The aim is to find the pressure at which WSnO5 (I4mm) has a density of 5.008 g/cm³, within 0.070 g/cm³. The runs were made with SevenNet-0 in SevenNet. Runs are possible at 0, 5, 10, 15 and 20 GPa, and not at any setting in between.

The search starts at 0 GPa, with a result of 4.685 g/cm³. It is known that pressure raises the density. As the value obtained so far is too low, the search moves to 5 GPa, and the result there is 4.961 g/cm³. This meets the target of 5.008 g/cm³ within the tolerance, and no further runs are needed.